At which biaxial strain in the (0001) plane does the volume per atom of Ti3Ta2Nb3C4 (P3m1) come to 14.1 Å³, within 0.1 Å³? We answer this with PBEsol calculations in ABINIT 10.8.3. The available settings are limited to 0, +1.2, +2.4 and +3.6 %.

We start at 0 % and obtain 13.3 Å³.

It is known that stretching a crystal usually gives it more volume. With the value too low, the next setting is +1.2 %, and it gives 13.6 Å³.

By a straight line through the last two points, the target lies near +3.2 %. At +3.6 %, the closest available, the result is 14.1 Å³.

The result meets the target of 14.1 Å³ within tolerance, and the search is complete.